For Ta2GeTe (Imm2), we search for the biaxial strain in the (010) plane that gives a strain normal to the plane of −2.797 %, with a tolerance of 0.300 %. The calculations use PBE in CP2K 2026.2. Runs can only be done at the following settings: -3, -1.5, +1.5 and +3 %.

The first setting is +1.5 %, which gives −1.419 %. The result so far is too high. Since a crystal that is stretched in a plane usually gets thinner across it, the next run uses +3 %, which gives −2.726 %. The result lies within the tolerance, which completes the search.